# Matching a target longitudinal speed of sound among crystals that contain tellurium

To identify which of 11 crystals that contain tellurium has a longitudinal speed of sound of 2.92 km/s within 0.06 km/s, we calculate the candidates one at a time with PET-MAD-S 1.6 in UPET. The following table gives the mean nearest-neighbour distance of each candidate as obtained in earlier calculations.

```
candidate     structure  mean nearest-neighbour distance (Å)
HgPbTe2          P4/mmm                                 3.16
Mg3Zn5Te8            Pm                                 2.67
ZnCdTe2             R3m                                 2.70
Zn8Te3Se2S3          Pm                                 2.43
Zn3TeSeS           P3m1                                 2.43
MgHg2Te2Se         P3m1                                 2.72
AgInTe2          P4/mmm                                 3.00
Mg2Zn2TeSe3        P3m1                                 2.54
Pb6Te5Se           P2/m                                 3.21
Cd4TeSe2S            Pm                                 2.62
Cu2HgSiTe3Se         Cc                                 2.50
```

We rely on earlier results for crystals that contain tellurium, in which a larger mean nearest-neighbour distance mostly accompanies a lower longitudinal speed of sound, to select among the candidates. We start with Cd4TeSe2S, whose longitudinal speed of sound comes out at 3.46 km/s. To bring the value down, we select AgInTe2, whose mean nearest-neighbour distance of 3.00 Å is larger, and obtain 3.37 km/s. Being above the target, this points to a crystal with a larger mean nearest-neighbour distance, and Pb6Te5Se, at 3.21 Å, yields 2.91 km/s. This crystal meets the requirement, and no further candidates need checking.